Search among 9 crystals that contain sulfur for a minimum direct gap of 1.03 eV within 0.08 eV, calculating one candidate at a time with PW91 in Elk. Geometries come from an earlier relaxation with PBE. Known mean atomic mass of the candidates:

<table>
<tr><th>candidate</th><th>mean atomic mass (u)</th></tr>
<tr><td>GaCuS2 (R3m)</td><td>49.35</td></tr>
<tr><td>CdS (wurtzite)</td><td>72.23</td></tr>
<tr><td>ZnS (P6_3mc)</td><td>48.72</td></tr>
<tr><td>ZnS (wurtzite)</td><td>48.72</td></tr>
<tr><td>CdS (zinc blende)</td><td>72.23</td></tr>
<tr><td>Cd3Se2S (I-4m2)</td><td>87.87</td></tr>
<tr><td>MgS (wurtzite)</td><td>28.18</td></tr>
<tr><td>Mg3Se2S (I-4m2)</td><td>43.82</td></tr>
<tr><td>LiGaS2 (R3m)</td><td>35.20</td></tr>
</table>

Among crystals that contain sulfur, a higher mean atomic mass has mostly gone with a smaller minimum direct gap in earlier results. The choice follows this.

Beginning with ZnS (wurtzite), the result is 2.04 eV. To bring the result down, CdS (wurtzite) was tried, having a higher mean atomic mass of 72.23 u. It gives 1.07 eV. It is within tolerance, so this is the crystal sought.